Picking one of the crystals of space group P4/mmm by its volume per atom

We search 12 crystals of space group P4/mmm for a volume per atom of 8.97 Å³, allowing a deviation of 0.90 Å³. The calculations, one candidate at a time, use PBE in VASP 6.6.1.

The following table shows the known mean atomic mass of all candidates.

| candidate | mean atomic mass (u) |
|---|---|
| Sb3As | 110.1 |
| ErTl3Br | 172.1 |
| KSnS3 | 50.8 |
| La3Si2F | 82.0 |
| Nd2Hf2F | 132.9 |
| RbGeN | 57.4 |
| Rh2Ru | 102.3 |
| SnH5 | 20.6 |
| Be2SbP3 | 38.8 |
| Be6S | 12.3 |
| SiP5 | 30.5 |
| Ti2Te2Se | 86.0 |

For crystals of space group P4/mmm, earlier results suggest that a higher mean atomic mass mostly goes with a larger volume per atom. This trend helps us decide which candidate to try next. We start with KSnS3, whose volume per atom comes out as 33.26 Å³. The result lies above the target. Following the rule of thumb, we pick a crystal whose mean atomic mass is lower, namely Be6S (12.3 u), and obtain 9.65 Å³. This is the crystal we wanted, found after two runs.